To find out which share of W replaced by Mo gives WO3 (P6/mmm) a mean nearest-neighbour distance of 1.9053 Å, within 0.0005 Å, we carry out a series of PBEsol calculations in VASP 6.6.1. Calculations are available only at the following settings: 0, 33.3, 66.7 and 100 %.

The first run, at 66.7 %, gives 1.8976 Å. The value is too low, and the direction to move is not yet known, so a second run follows at 100 %. It yields 1.8961 Å.

Going in the opposite direction, to 33.3 %, gives 1.9006 Å, since the last step had led away from the target. Since the last step helped but fell short, we take a further step to 0 %, which gives 1.9055 Å. This is within the tolerance, so the search ends here after four runs.

Each run mentioned above appears in the table that follows, listed in the sequence in which it was made.

\begin{tabular}{lr}
\hline
share replaced (\%) & mean nearest-neighbour distance (Å) \\
\hline
66.7 & 1.8976 \\
100 & 1.8961 \\
33.3 & 1.9006 \\
0 & 1.9055 \\
\hline
\end{tabular}